Here the goal is a band gap of 8.95 eV for KBe2BO3F2 (R32), to within 0.07 eV, by adjusting the pressure. I did the calculations with r2SCAN in VASP. My runs are limited to 0, 5, 10, 15 and 20 GPa, with nothing in between.

I started at 15 GPa and got 9.12 eV. The value is above the target, and with a single point I can't tell the direction, so I tried 10 GPa next, which gives 8.94 eV.

That falls inside the tolerance, and the search took two runs in total. For exactly 8.95 eV, interpolation between the runs gives about 10.28 GPa.